We look for the pressure that gives Ca3H2I4 (I4/mmm) a mean nearest-neighbour distance of 2.620 Å, within 0.006 Å, using rVV10 calculations in Quantum ESPRESSO 7.5. The available runs cover 0, 1.5, 3 and 6 GPa and nothing in between.

We start at 3 GPa and obtain 2.585 Å. The value so far is too low. Since pressure usually brings the atoms closer together, the next setting to try is 1.5 GPa, which gives 2.617 Å. The value meets the target of 2.620 Å within the tolerance. The search is complete after two runs.